From 13 crystals that contain aluminium, find one with a minimum direct gap of 1.78 eV, to within 0.10 eV. Candidates are calculated singly with PBEsol+D3(BJ) in SIESTA. All structures come from an earlier relaxation with PBEsol, a different method. Each candidate's mean atomic mass is listed here:

| candidate | structure | mean atomic mass (u) |
|---|---|---|
| AlB2N3 | I-4m2 | 15.1 |
| AlN | wurtzite | 20.5 |
| Al2GaP2N | I-4m2 | 33.3 |
| AlGa7P8 | P-4m2 | 47.7 |
| Al3GaInAs5 | Imm2 | 64.0 |
| AlBAs2 | P-4m2 | 46.9 |
| InAlN2 | Pna2_1 | 42.5 |
| Al2GaSbP2 | I-4m2 | 51.2 |
| AlGaO3 | C2/m | 28.9 |
| Al2GaN3 | Cmc2_1 | 27.6 |
| K4AlCuF8 | C2/m | 28.5 |
| Al3SbAs2 | Imm2 | 58.8 |
| InAlN2 | I-42d | 42.5 |

Among crystals that contain aluminium, a higher mean atomic mass has mostly gone with a smaller minimum direct gap in earlier results, so the search uses this as a guide.

Candidate one, Al2GaN3, has a minimum direct gap of 3.42 eV. Above the target: a higher mean atomic mass is needed, and AlBAs2, at 46.9 u, gives 0.71 eV. Since the value is too low, the search moves to a lower mean atomic mass. The choice is Al2GaP2N (33.3 u), which gives 0.34 eV. The rule of thumb fails for Al2GaP2N, whose result moved away from the target. Since mean atomic mass does not settle it alone, the search goes on. To bring the value up, K4AlCuF8 is taken next, since its mean atomic mass is lower (28.5 u). The result is 1.78 eV. Here the crystal meets the target of 1.78 eV, and no further candidates need checking.